The aim is to find, among 10 crystals of space group P-3m1, one with a minimum direct gap of 2.3 eV (tolerance 0.2 eV). Candidates are calculated one by one using G0W0@PBE in ABINIT. The calculations use structures previously relaxed with a different method, PBE+D3(BJ). For reference, the mean atomic mass of every candidate is given below.

| candidate | mean atomic mass (u) |
|---|---|
| HC | 6.5 |
| SnSeS | 76.6 |
| WTeS | 114.5 |
| ZrSnS4 | 56.4 |
| Sb2S3 | 67.9 |
| ZrSnSe4 | 87.6 |
| MgH2O2 | 11.7 |
| ZrHfS4 | 66.3 |
| In2S3 | 65.2 |
| HfSnSe4 | 102.2 |

Among crystals of space group P-3m1, a higher mean atomic mass has mostly gone with a smaller minimum direct gap in earlier results. The search used this as a guide. Starting with WTeS, the calculated minimum direct gap is 1.9 eV. Too low. Moving to a lower mean atomic mass, the search takes HfSnSe4, at 102.2 u, which returns 1.6 eV. Against expectation, HfSnSe4 took the result away from the target. Clearly more than mean atomic mass is involved. The search proceeds with the remaining candidates. With the result too low, the next choice is ZrSnSe4, which has a lower mean atomic mass (87.6 u). The calculation gives 1.5 eV. The rule of thumb fails for ZrSnSe4: its result is further from the target than before. Mean atomic mass therefore cannot be the only factor, and the search continues. To bring the value up, a candidate with a lower mean atomic mass is needed. SnSeS, whose mean atomic mass is 76.6 u, gives 1.7 eV. On a linear estimate the target corresponds to a mean atomic mass of about 43.6 u. Among those left, ZrSnS4 lies closest with 56.4 u. Its result is 2.4 eV. This crystal meets the target within the tolerance, and the search finished after five runs.